The question was which of 10 crystals of three elements had an elastic constant C11 of 251 GPa, within 10 GPa. We calculated the elastic constant C11 one candidate at a time, with PBE in the unnamed code.

Earlier work had computed the mean nearest-neighbour distance for all candidates. The values follow.

```
candidate                  mean nearest-neighbour distance (Å)
ScAlO3 (cubic perovskite)                               1.9728
ZrGeN2 (R-3m)                                           2.3007
TaNbN (P4/nmm)                                          2.2285
BaSnO3 (cubic perovskite)                               2.2610
Eu3CdO4 (Pm-3m)                                         2.5199
NaCuCl2 (P3m1)                                          2.4284
GaFe2Co (P4/mmm)                                        2.5337
Zr4SeS7 (R3m)                                           2.5847
Sc2CN (R-3m)                                            2.2814
B4P3N (R3m)                                             1.8230
```

For crystals of three elements, earlier data linked mean nearest-neighbour distance and elastic constant C11. A larger mean nearest-neighbour distance mostly came with a lower elastic constant C11. That guided which candidate we tried.

1. ScAlO3 was calculated first. The elastic constant C11 was 384 GPa.
2. That was too high. So a crystal with a larger mean nearest-neighbour distance came next: BaSnO3, with 2.2610 Å. It gave 250 GPa.

That was within the tolerance, so this crystal was the one sought. No more crystals were tried.